Among 14 crystals of space group Cmmm, we look for one with a volume per atom of 19.1 Å³, within 0.3 Å³. Each candidate is calculated in turn, using MS2 in VASP 6.6.1. As a guide, the following table lists the mean atomic mass of each candidate, which is known beforehand.

```
candidate   mean atomic mass (u)
Ta3NbC4                     85.5
BaSr2Ru3O9                  50.7
HfGeO4                      52.5
ZrHfO4                      55.6
NbW                        138.4
HfTi                       113.2
HfSnO4                      60.2
MnZn6                       63.9
GeSnO4                      42.6
NbMo                        94.4
SiGeO4                      27.5
HfTa                       179.7
CoNi3Si8                    38.3
TaNb                       136.9
```

For crystals of space group Cmmm, previous results suggest that the volume per atom is mostly larger where the mean atomic mass is higher. The choice is guided by this.

We calculate SiGeO4 first and obtain 8.6 Å³.

The result lies below the target. We therefore move to HfTa, with a higher mean atomic mass of 179.7 u, and obtain 19.1 Å³.

Since the result lies within the tolerance, this is the crystal sought and no further candidates need checking.